Among 10 crystals of four elements, I looked for one with a band gap of 1.72 eV, within 0.20 eV, calculating one at a time with r2SCAN in VASP 6.6.1. These calculations start from structures that had already been relaxed with PBEsol.

For guidance I had the mean atomic mass of all candidates already, as in this table.

```json
[
  {"candidate": "YScIn2N4 (Cm)", "mean atomic mass (u)": 52},
  {"candidate": "AlGaCdTe4 (I-4)", "mean atomic mass (u)": 103},
  {"candidate": "ZrTiTaN3 (P3m1)", "mean atomic mass (u)": 60},
  {"candidate": "Hg4SiPbP4 (Amm2)", "mean atomic mass (u)": 116},
  {"candidate": "Ca2Mg2OF6 (Pmmn)", "mean atomic mass (u)": 24},
  {"candidate": "SrSc2ZrO6 (R32)", "mean atomic mass (u)": 36},
  {"candidate": "Ba3SrTa2O9 (P-3m1)", "mean atomic mass (u)": 67},
  {"candidate": "Ga5InAs5N (P3m1)", "mean atomic mass (u)": 71},
  {"candidate": "BaTi2Sb2S (P4/mmm)", "mean atomic mass (u)": 85},
  {"candidate": "Li2NbSbO6 (R-3)", "mean atomic mass (u)": 32}
]
```

For crystals of four elements, previous results suggest that the mean atomic mass and the band gap mostly move in opposite directions. Candidates with a higher mean atomic mass should therefore have a smaller band gap, and I chose on that basis.

I started with Ba3SrTa2O9, which gave 3.92 eV.

The value was above the target. Going to a higher mean atomic mass meant AlGaCdTe4, at 103 u, which gave 1.61 eV.

That matches the target of 1.72 eV, so the search among the crystals ended here after two runs.